**Strain along [111] under uniaxial stress as a control parameter for the maximum zone-centre phonon frequency without LO shift of Si3SnC4 (P-43m)**

This protocol describes a search for the strain along [111] under uniaxial stress at which the maximum zone-centre phonon frequency without LO shift of Si3SnC4 (P-43m) equals 778.66 cm⁻¹ within 0.60 cm⁻¹. All runs use PBEsol in GPAW 26.7.0. In this protocol, the allowed settings are fixed to -1, -0.5, 0, +0.5 and +1 %. Intermediate settings cannot be run.

Run 1 is made at 0 %. Result: 782.66 cm⁻¹. The result lies above the target. Since one run gives no direction, we probe at -0.5 % and get 785.98 cm⁻¹. A straight line through the two latest points gives about +0.60 %. We run the nearest available setting, +0.5 %, and get 779.83 cm⁻¹. The direction was right, but the step was too short. The next run is at +1 %, further on. It gives 776.89 cm⁻¹. The search ends without a match. The settings +0.5 % and +1 % are neighbours, and the target of 778.66 cm⁻¹ lies between their results, but neither result is within the tolerance. The closer of the two is +0.5 %, with 779.83 cm⁻¹. A straight line between the two results reaches the target at about +0.70 %.

The table below lists every run described above, in the order in which it was made.

| strain (%) | max. phonon at Γ, no LO shift (cm⁻¹) |
|---|---|
| 0 | 782.66 |
| -0.5 | 785.98 |
| 0.5 | 779.83 |
| 1 | 776.89 |